**Hf5AlSiC3 (R3m): volume per atom against biaxial strain in the (0001) plane**

Search for the biaxial strain in the (0001) plane that brings the volume per atom of Hf5AlSiC3 (R3m) to 15.277 Å³, within 0.030 Å³, using PBEsol calculations in Quantum ESPRESSO. Possible settings for the runs: -1, 0, +1 and +2 % only.

Run 1, at −1 %, gives 14.861 Å³.

As the value is too low and stretching a crystal usually gives it more volume, the search moves to +1 %. This gives 15.277 Å³. That meets the target of 15.277 Å³ within tolerance. No further runs needed.